### Zr2Hf3N5 (R-3m): finding the pressure that gives the wanted volume per atom

The volume per atom of Zr2Hf3N5 (R-3m) should come to 11.20 Å³ (tolerance 0.03 Å³). The pressure is varied, and each setting is calculated with PET-OMAD-S in UPET 0.3.1. We can set up runs at 0, 4, 8 and 12 GPa and at no other setting.

Starting at 0 GPa, the calculation gives 11.54 Å³. So far the value is too high. Known from physics: pressure lowers the volume per atom. Next run uses 8 GPa and gives 11.20 Å³. Target reached, and the search ends after two runs.